Among 14 crystals of space group P3m1, which has a maximum zone-centre phonon frequency without LO shift of 335.32 cm⁻¹, within 20.00 cm⁻¹? To find out, we calculated the maximum zone-centre phonon frequency without LO shift of one candidate at a time with PET-OMat-S in UPET. Earlier calculations give the mean nearest-neighbour distance of every candidate. These values are collected in the table below.

\begin{tabular}{lr}
\hline
candidate & mean nearest-neighbour distance (Å) \\
\hline
CoCu4O5 & 1.96 \\
NiSnN2 & 2.02 \\
TiZnN2 & 2.00 \\
CdSnSb2 & 2.85 \\
Sc3In4BN8 & 2.03 \\
Hg8Se3S5 & 2.62 \\
Zn6Te2SeS3 & 2.43 \\
Mg2TeS & 2.57 \\
GaBBi4Sb2 & 2.74 \\
Ge2SnTe2Se & 2.85 \\
YGaP2 & 2.48 \\
Ge7Pb & 2.54 \\
VW3N4 & 1.96 \\
Si3Sn2C & 2.23 \\
\hline
\end{tabular}

In earlier results for crystals of space group P3m1, the mean nearest-neighbour distance and the maximum zone-centre phonon frequency without LO shift mostly move in opposite directions, so that a larger mean nearest-neighbour distance goes with a lower maximum zone-centre phonon frequency without LO shift. We use this to pick candidates.

We started with TiZnN2, which gives 688.00 cm⁻¹. The value lies above the target. A crystal with a larger mean nearest-neighbour distance is therefore next: YGaP2, whose mean nearest-neighbour distance is 2.48 Å. It gives 332.20 cm⁻¹. The search is complete: this is the crystal being looked for.